We want the minimum direct gap of ZrHfO4 (Pmmn) to come to 6.35 eV, within 0.01 eV, and ask which biaxial strain in the (001) plane achieves this. The answer comes from HSE06@PBE calculations in GPAW. The crystal structures used here had been relaxed beforehand with PBEsol. We can carry out runs at -3, -2, -1 and 0 % and at no other settings.

The search opens with a run at 0 %, which gives 6.27 eV.

An extreme setting was used first, and it produced a value below what we want. The search can only go one way from there. The next run, with −1 %, gives 6.35 eV. This result lies within the tolerance, which completes the search.